Finding the biaxial strain in the (001) plane that gives HfTiV2Si8 (Cm) the volume per atom we want

Our task is to find the biaxial strain in the (001) plane at which HfTiV2Si8 (Cm) has a volume per atom of 13.965 Å³, within 0.010 Å³. We shall do this by running r2SCAN calculations in the unnamed plane-wave code. Runs are possible at -0.5, 0, +0.5 and +1 %, and at no other settings in between or beyond these.

Our first calculation is at 0 %. The result is 14.055 Å³.

At the moment the value is too high. It helps to recall that stretching a crystal usually gives it more volume. Following this, we choose -0.5 %, and the result is 13.964 Å³.

This lies within the tolerance, so the search is finished after two runs.

An interpolation between the runs suggests that exactly 13.965 Å³ lies at about -0.495 %.